The search seeks, among 12 films that contain aluminium, one with a band gap of 1.88 eV to within 0.10 eV, calculating each candidate in turn with r2SCAN in VASP.

For each candidate, the mean nearest-neighbour distance from earlier calculations is as follows.

| candidate | crystal structure | film | mean nearest-neighbour distance (Å) |
|---|---|---|---|
| Al2Se3(010) | Cc | 13.4 Å | 2.3547 |
| AlP(10-10) | wurtzite | 13.4 Å | 2.3280 |
| ZnAl4Ni(100) | I422 | 9.1 Å | 2.4161 |
| AlInP2(110) | I-42d | 8.0 Å | 2.3838 |
| AlGaAsP(11-20) | P3m1 | 3.9 Å | 2.3266 |
| AlB3P2N2(010) | Cm | 4.6 Å | 1.6523 |
| TiAl2(010) | Pmmn | 9.4 Å | 2.7599 |
| Al2O3(100) | C2/m | 5.7 Å | 1.7815 |
| AlIn2SbAs2(100) | Imm2 | 8.7 Å | 2.5758 |
| CaLaAlO4(100) | I4mm | 5.6 Å | 2.0119 |
| Al4RuMo(100) | Cmmm | 4.5 Å | 2.5915 |
| Al3Ga2Sb5(100) | Imm2 | 6.5 Å | 2.6585 |

The choice is guided by earlier results for films that contain aluminium, in which the band gap is mostly smaller where the mean nearest-neighbour distance is larger.

Calculation begins with TiAl2(010), whose band gap is 0.00 eV. Too low, so the search turns to a smaller mean nearest-neighbour distance, choosing AlP(10-10) (2.3280 Å), which gives 2.08 eV. A straight line through the last two results puts the target at a mean nearest-neighbour distance of about 2.3695 Å. Of those left, AlInP2(110) comes nearest (2.3838 Å) and gives 1.84 eV. This crystal is therefore the one sought, and the search ends.